Problem: which of 9 crystals of space group P3m1 has a density of 3.0 g/cm³, within 0.1 g/cm³? The density is calculated with r2SCAN+D3(BJ)-ATM in the unnamed code, one candidate at a time. Known in advance for every candidate: the mean atomic mass.

| candidate | mean atomic mass (u) |
|---|---|
| Ga3Sb2As | 87.9 |
| MgZn3S4 | 43.6 |
| Ga3InTeSe3 | 86.1 |
| Al3Sb2As | 66.6 |
| B3Sb2As | 58.5 |
| Ga2BSbAs2 | 70.3 |
| ScInN2 | 46.9 |
| Al2GaP3 | 36.1 |
| In3Sb2As | 110.5 |

The choice is guided by earlier results for crystals of space group P3m1: in these, a higher mean atomic mass mostly comes with a higher density.

For Ga3Sb2As, the first candidate, the calculated density is 5.5 g/cm³. Too high, so a lower mean atomic mass is chosen: Al2GaP3, at 36.1 u. Result: 3.0 g/cm³. The result is within the tolerance, so this is the crystal that was looked for.